The 11 candidates are crystals of space group Cm that contain oxygen, and the aim is a mean nearest-neighbour distance of 1.20 Å within 0.01 Å. Calculations use PBEsol in VASP, one candidate per run. Listed below is the mean atomic mass of each candidate, known beforehand.

| candidate | mean atomic mass (u) |
|---|---|
| LaLu5Al2O12 | 62.99 |
| CdCu3O4 | 45.88 |
| Ag2HgSiTe3O | 105.40 |
| Mg4ZnCdO6 | 30.92 |
| Ba3ZrAl2O8 | 48.94 |
| HfTiNb2O8 | 45.01 |
| In2Cd3SnO8 | 58.11 |
| MgZn3O4 | 35.56 |
| CoH2O2 | 18.59 |
| SnSeO | 71.23 |
| TaNb3N4O4 | 48.31 |

Among crystals of space group Cm that contain oxygen, a higher mean atomic mass has mostly gone with a larger mean nearest-neighbour distance in earlier results. The choice is guided by this. First candidate: TaNb3N4O4. Result: 1.94 Å. Above target, so the next candidate has a lower mean atomic mass: CoH2O2 at 18.59 u, giving 1.20 Å. This crystal is the one sought, and the search ends.